# Screening of crystals that contain thallium for a chosen effective hole mass

Goal: an effective hole mass of 1.3 mₑ (tolerance 0.1 mₑ) among 12 crystals that contain thallium. Method: PBEsol in VASP, one candidate per run. I start from the band gap of the candidates, which earlier calculations have already determined. The values are listed below.

```
candidate    structure  band gap (eV)
TlBiI4            Cmmm            0.8
KTl2AsO4         I-42m            0.6
RbTlO           P4/nmm            0.7
CaScTlN2           R3m            1.8
Ga3InTl4Se8      P-42m            0.3
Ti2AlTlS6         Pmm2            0.8
Ga3InTl2P6       P-4m2            0.3
YTlO3              R32            1.1
LiTlCl3          Fm-3m            0.5
Tl2MoO6          P-31m            1.0
InTlAg2I4         I422            0.7
AlGaTlP3          Imm2            0.8
```

I guide the choice by a trend seen in earlier results for crystals that contain thallium: those with a larger band gap mostly have a larger effective hole mass. Starting candidate: InTlAg2I4, result 0.4 mₑ. To bring the value up, I picked YTlO3, with a larger band gap (1.1 eV), and got 1.9 mₑ. To bring the value down, I picked TlBiI4, with a smaller band gap (0.8 eV), and got 0.4 mₑ. From a straight line through the last two results, the target lies at a band gap of about 1.0 eV. The run for Tl2MoO6, the nearest remaining candidate at 1.0 eV, gave 1.3 mₑ. This is the crystal the search was meant to find, and no further candidates need checking.